# The volume per atom of SiGe2Pb (P3m1) as a function of biaxial strain in the (0001) plane

We seek the biaxial strain in the (0001) plane that brings the volume per atom of SiGe2Pb (P3m1) to 26.4 Å³. The tolerance is 0.1 Å³. Calculations use PET-MAD-S 1.6 in UPET. Calculations are available only at -1.5, -0.75, 0, +0.75 and +1.5 %.

Run one uses +1.5 % and gives 27.0 Å³.

Because stretching a crystal usually gives it more volume, a result that is too high points to 0 %. That setting gives 26.4 Å³.

The result lies within the tolerance. The search ends after two runs.